Among 9 single layers, which one reaches an ionisation energy of 8.386 eV within 0.100 eV? The ionisation energy is calculated for a single candidate at a time, using PW91 in GPAW 26.7.0.

The following table summarises what earlier calculations tell us about the band gap of each candidate.

```
candidate  band gap (eV)
YCl3                 5.1
PtO2                 1.7
HfTe2                0.0
WTe2                 1.1
HfS2                 1.3
WSe2                 1.5
Mg3Br4Cl2            5.1
CaCdCl4              4.0
WS2                  1.8
```

Among single layers, a larger band gap has mostly gone together with a higher ionisation energy in earlier results. This helps us decide which candidate to try.

Starting with WTe2, we get 4.760 eV. That is too low, so next comes a crystal with a larger band gap: YCl3, whose band gap is 5.1 eV. It gives 8.440 eV. With this result inside the tolerance, the search has found its crystal after two runs.